Screening of crystals that contain calcium for a chosen minimum direct gap

Target: a minimum direct gap of 1.84 eV, within 0.10 eV. Candidates: 12 crystals that contain calcium. Each is calculated in turn with r2SCAN in the unnamed code. The mean nearest-neighbour distance of each candidate is known from earlier calculations. The values are listed below.

```
candidate             mean nearest-neighbour distance (Å)
Ca2ZrTiO6 (I4/m)                                   2.0632
Ca2VN3 (C2/c)                                      1.9934
Ba2CaSn3O9 (P-3m1)                                 2.2084
SrCaTi2O6 (Fm-3m)                                  2.1009
Sr2Ca2Sb2O (Imm2)                                  2.7793
CaS2 (I4/mmm)                                      2.3986
Ca4P2O (I4/mmm)                                    2.5249
CaTiO3 (R-3)                                       1.9599
Ca3Zn2CdSe3S3 (P31m)                               2.4935
CaTe (rock salt)                                   3.1903
CaHfF6 (Fm-3m)                                     2.0331
CaCd3O4 (Pm-3m)                                    2.3620
```

For crystals that contain calcium, earlier results link the mean nearest-neighbour distance to the minimum direct gap. A larger mean nearest-neighbour distance mostly means a smaller minimum direct gap. Candidates are chosen accordingly. CaTiO3 is calculated first. It gives 4.16 eV. Since the value is too high, CaS2 follows. Its mean nearest-neighbour distance of 2.3986 Å is larger. The calculation gives 1.82 eV. This crystal is the one sought. The search ends after two runs.